## Search for the biaxial strain in the (0001) plane that sets the mean nearest-neighbour distance of Na2BiSbO6 (R3)

Using r2SCAN in VASP, runs at several settings of the biaxial strain in the (0001) plane are made until the mean nearest-neighbour distance of Na2BiSbO6 (R3) lies within 0.0008 Å of 2.0819 Å. Calculations are available only at -1, -0.5, 0, +0.5 and +1 %.

The first run, at 0 %, gives 2.0784 Å. Given that stretching a crystal usually moves its atoms apart and that the present value is too low, the next run uses +0.5 %. Its result is 2.0824 Å. This meets the target of 2.0819 Å within the tolerance, and no further runs are needed. An exact value of 2.0819 Å corresponds, by interpolation between the runs, to about +0.438 %.